The aim is to find the biaxial strain in the (0001) plane at which Pb3SeS2 (P-3m1) has a minimum direct gap of 0.838 eV to within 0.005 eV, using mBJ in VASP. The crystal structures had been relaxed beforehand with LDA. The settings open to us are limited to -1.6, -0.8, 0, +0.8 and +1.6 %.

The first run, at +1.6 %, gives 0.881 eV. Starting from an extreme setting gave a value above the target. That leaves only the settings on one side, and +0.8 % comes next, at 0.872 eV. Drawing a straight line through the last two results suggests about −2.22 %. The nearest setting we can use is −1.6 %, giving 0.781 eV. A straight line through the last two runs reaches the target at about −0.10 %. The nearest available setting is 0 %, which gives 0.865 eV. The last two points, joined by a straight line, meet the target at about −0.51 %. We used −0.8 %, the nearest setting, which gives 0.837 eV. Close enough to 0.838 eV, so the search is complete.